Searching crystals of three elements for a crystal with a target effective electron mass

The task was to identify, among 12 crystals of three elements, a crystal with an effective electron mass of 0.274 mₑ ± 0.030 mₑ. I calculated candidates one by one using PBE in CP2K. The crystal structures were relaxed beforehand with PBEsol.

For each candidate, the band gap from earlier calculations is as follows.

```json
[
  {"candidate": "SiPbC2", "structure": "P3m1", "band gap (eV)": 0.77},
  {"candidate": "Ag6ICl5", "structure": "Cmmm", "band gap (eV)": 0.68},
  {"candidate": "Sr3Sc2S6", "structure": "I4/mmm", "band gap (eV)": 1.17},
  {"candidate": "Li2HCl", "structure": "R-3m", "band gap (eV)": 4.12},
  {"candidate": "Hf3SnO8", "structure": "Fmm2", "band gap (eV)": 3.84},
  {"candidate": "HfGeO4", "structure": "C2/m", "band gap (eV)": 3.52},
  {"candidate": "Ta2Cd2O7", "structure": "Fd-3m", "band gap (eV)": 2.15},
  {"candidate": "Sc4InN5", "structure": "C2/m", "band gap (eV)": 0.74},
  {"candidate": "Li2CO3", "structure": "P2_1/m", "band gap (eV)": 4.97},
  {"candidate": "YScO3", "structure": "P-3m1", "band gap (eV)": 3.59},
  {"candidate": "Zn5SeS4", "structure": "R3m", "band gap (eV)": 1.63},
  {"candidate": "Mg3Zn2O5", "structure": "R-3m", "band gap (eV)": 2.83}
]
```

Earlier results for crystals of three elements show that those with a larger band gap mostly have a larger effective electron mass. I use this to guide the choice. I began with YScO3, whose effective electron mass I calculated as 1.044 mₑ. The result is above the target. Next came SiPbC2, with a smaller band gap of 0.77 eV, which gave 0.398 mₑ. Since the value exceeds the target, I took Ag6ICl5, whose band gap is smaller at 0.68 eV. The result was 0.245 mₑ. With this result inside the tolerance, I have found the crystal, after three runs.